Here are 10 crystals that contain sodium. We want one whose transverse speed of sound comes to 2.252 km/s, within 0.100 km/s. Candidates are calculated one after another with PBE in the unnamed code. The volume per atom of every candidate is known from previous calculations. Here they are.

```
candidate                  volume per atom (Å³)
NaNbO3 (R3c)                             12.361
NaLaZr2O6 (Cmmm)                         13.857
NaSc2HgTe4 (P4/mmm)                      27.849
NaNbO3 (cubic perovskite)                12.573
Ba2NaRuO6 (Fm-3m)                        14.436
NaCl (rock salt)                         23.099
Na3SbSe3S (R3m)                          26.540
BaNaCuO2 (C2/c)                          18.098
Na3Li5Se4 (P-43m)                        21.566
Na3LiO2 (Ibam)                           15.245
```

Earlier results for crystals that contain sodium show a pattern. Those with a larger volume per atom mostly have a lower transverse speed of sound. That helps steer the search. The first calculation is for NaNbO3 (R3c). It yields 3.063 km/s. The result is too high. The next pick is Na3LiO2, with a larger volume per atom of 15.245 Å³. It returns 2.295 km/s. This crystal is the one the search was looking for.